At which share of In replaced by Pb does the lattice parameter a of In2Ru (P4/mmm) reach 4.558 Å, give or take 0.009 Å? Calculations with PBEsol in the unnamed code can answer that. Results can be obtained for 0, 25, 50, 75 and 100 % and nothing in between.

The first run, at 100 %, gives 4.714 Å.

The opening run sat at one end of the range of settings, and its value was too high. With only one direction left to explore, we move to 50 %, which produces 4.616 Å.

The last two runs, joined by a straight line, reach the target at roughly 20 %. So the next run is at 25 %, the nearest setting available, giving 4.559 Å.

With this result inside the tolerance, the search is complete after three runs.